# A wanted elastic constant C11 among crystals that contain lanthanum

One candidate at a time, PBEsol calculations in VASP give the elastic constant C11 of 13 crystals that contain lanthanum until one reaches 171.1 GPa, within 10.0 GPa.

Known from earlier calculations, the formation energy values of the candidates are as follows.

```
candidate         structure  formation energy (eV/atom)
LaAlS3                I-4m2                     −1.4817
NaLaTa2O6             Fm-3m                     −2.8473
LaNiSb         half-Heusler                     −0.8751
LaScO3     cubic perovskite                     −3.4425
NaLaSi2O6            P4/mmm                     −2.8496
LaYBe3As4             P-6m2                     −0.5034
LaTeF                P4/nmm                     −2.7335
La2HfPbO6               R-3                     −3.0183
LaCuO2                 R-3m                     −2.3573
LaPtSb         half-Heusler                     −1.1518
LaO               rock salt                     −2.9927
LaFe2P2              I4/mmm                     −1.0900
LaY                 WC type                      0.0453
```

For crystals that contain lanthanum, a higher formation energy has mostly come with a lower elastic constant C11 in earlier results, and the choice uses this.

The first candidate is LaScO3. Its elastic constant C11 comes out as 356.1 GPa.

The last result is above the target, so the search moves to a higher formation energy. LaPtSb, with −1.1518 eV/atom, gives 166.9 GPa.

Done in two runs: this crystal is the one that was looked for.